**Finding the strain along [001] under uniaxial stress that gives WSi3O8 (C2) the wanted uniaxial stress**

I wanted to find the strain along [001] under uniaxial stress at which WSi3O8 (C2) had a uniaxial stress of -1.3 GPa, to within 0.2 GPa, and ran PET-OMAD-S calculations in UPET to find it. The calculations could only be run at -2, -1, +1 and +2 %.

My first run was at +1 %. It gave 0.9 GPa. Since more stretching needs more tensile stress and the current value was too high, the next run went to -1 %. That run gave -0.6 GPa. A straight line through the last two runs reached the target at about -1.9 %. The nearest available setting was -2 %, which gave -1.3 GPa. That matched the target of -1.3 GPa within the tolerance, so I stopped.

All runs mentioned so far are collected below in the order they were carried out.

```json
[
  {"strain (%)": 1, "uniaxial stress (GPa)": 0.9},
  {"strain (%)": -1, "uniaxial stress (GPa)": -0.6},
  {"strain (%)": -2, "uniaxial stress (GPa)": -1.3}
]
```